Screening of crystals that contain germanium for a target formation energy

Sought: a crystal, out of 17 crystals that contain germanium, whose formation energy is within 0.1000 eV/atom of -1.9121 eV/atom. Method: LDA. Program: VASP. One candidate per run. Table: volume per atom of the candidates, from earlier calculations.

```
candidate	structure	volume per atom (Å³)
Pt6SiGe2	P-62m	14.71
ZrGeO4	Cmmm	10.90
Pd2GeSn	Pmn2_1	17.00
SiGeSn	Cm	25.09
GeSn9	R3m	32.70
Ge3Pb	C2/m	26.66
Zn2GeS4	I-42m	19.92
Si7Ge8C	Cm	19.43
SiGe2Sn	Cm	24.02
ZrGeO4	Pmmn	10.23
GeSn	zinc blende	27.80
GeO2	P3_121	12.94
Ti2Pd3MoGe3	Amm2	14.80
GePbO4	Pmn2_1	11.41
HfGeSn2O8	Cmm2	11.29
SiGe	Pm	21.10
Ti2SiGe	Cmmm	14.51
```

In earlier results for crystals that contain germanium, volume per atom and formation energy mostly rise together, with a larger volume per atom corresponding to a higher formation energy. Candidates are chosen accordingly. SiGeSn is taken first. Result: 0.0836 eV/atom. Since the result exceeds the target, the search turns to GeO2, whose volume per atom is smaller, at 12.94 Å³. Its result is -1.8599 eV/atom. With a deviation from -1.9121 eV/atom inside the tolerance, this crystal is the one sought.